Among 10 crystals of space group P6/m that contain carbon, I searched for one whose volume per atom is 9.6 Å³ to within 0.1 Å³. Each candidate was calculated separately with PBE in VASP.

The candidates and their known mean atomic mass are as follows.

```
candidate,mean atomic mass (u)
Nb7Mn6B6C2,50.9
NbV6Fe6C8,39.5
Cr7Ru6C8,50.8
TaNb6Co6C8,56.6
V7Ru6C8,50.4
Ta7Fe6B2C6,80.7
Nb7Co6B2C6,52.3
Ta7Co6C8,81.7
V7Os6C8,75.9
Nb7Fe6C8,51.5
```

Among crystals of space group P6/m that contain carbon, earlier results indicate that a higher mean atomic mass usually comes with a larger volume per atom. This tells me which candidate to try.

I began with Nb7Fe6C8, whose volume per atom I calculated as 11.3 Å³.

To bring the value down, I picked NbV6Fe6C8, with a lower mean atomic mass (39.5 u), and got 9.5 Å³.

This is the crystal the search was meant to find, and no further candidates need checking.